## Matching a target longitudinal speed of sound within a set of crystals of four elements

Which of 11 crystals of four elements has a longitudinal speed of sound of 7.35 km/s, within 0.20 km/s? We calculate the longitudinal speed of sound with r2SCAN in the unnamed code, one candidate after another.

The following table shows the mean nearest-neighbour distance of each candidate, taken from earlier calculations.

| candidate | structure | mean nearest-neighbour distance (Å) |
|---|---|---|
| Nb3V3CoRh | R3 | 2.496 |
| HfTi2TaN4 | I-4m2 | 2.158 |
| ScIn2Cu3O6 | C2/m | 1.910 |
| NbVCS | R3m | 2.229 |
| ZrHfGe2O8 | I-4 | 1.832 |
| TiSnP2N6 | Imm2 | 1.710 |
| AlIn3As3N | P3m1 | 2.404 |
| Mg4TiSiO8 | F-43m | 1.831 |
| AlGaInP3 | Cm | 2.392 |
| Y2Sc5AlN8 | P4/mmm | 2.199 |
| NaLuRhSb | F-43m | 2.907 |

The choice follows a trend from earlier results for crystals of four elements: where the mean nearest-neighbour distance is larger, the longitudinal speed of sound is mostly lower. The search starts at AlIn3As3N, whose longitudinal speed of sound is 4.57 km/s. We continue with Mg4TiSiO8, whose mean nearest-neighbour distance is smaller at 1.831 Å, because the last result is too low. This yields 9.27 km/s. Drawing a straight line through the two latest results, we expect the target at a mean nearest-neighbour distance of about 2.065 Å. We take HfTi2TaN4, at 2.158 Å the closest left, and obtain 7.27 km/s. The value lies within the tolerance, so this is the crystal in question and no further candidates need checking.